Finding a crystal with a given density among crystals that contain indium

The task: find one of 12 crystals that contain indium whose density is 9.560 g/cm³, within 0.200 g/cm³. We calculate candidates one by one with r2SCAN in the unnamed plane-wave code. The table gives the known mean atomic mass of each candidate.

```
candidate     structure  mean atomic mass (u)
AlIn2SbP2          Imm2                    73
AlGa2InSbAs3         Cm                    78
Al2In4AsP5         Pmm2                    62
InN           NiAs type                    64
CuInS2            I-42d                    61
In3AgAu              C2                   130
YIn           CsCl type                   102
YIn2N3             Cmcm                    60
InAu2Sb           P-6m2                   158
InAuPdSb           P3m1                   135
In2Pb3O5F2       I4/mmm                    81
InCl               Cmcm                    75
```

Earlier results for crystals that contain indium show that those with a higher mean atomic mass mostly have a higher density. We use this to guide the choice. The search begins with In2Pb3O5F2, at a density of 8.518 g/cm³. Below the target. Next comes YIn, with a higher mean atomic mass of 102 u. It gives 6.394 g/cm³. The rule of thumb fails for YIn. Its value moves the wrong way. The mean atomic mass explains only part of the trend. The search continues. We need a higher value, so we move to a higher mean atomic mass. InAuPdSb has 135 u and gives 10.471 g/cm³. The last two results give a linear estimate: a mean atomic mass of about 128 u. We take In3AgAu, at 130 u, as the nearest remaining candidate. It gives 9.422 g/cm³. This crystal fits the target of 9.560 g/cm³. We end the search here.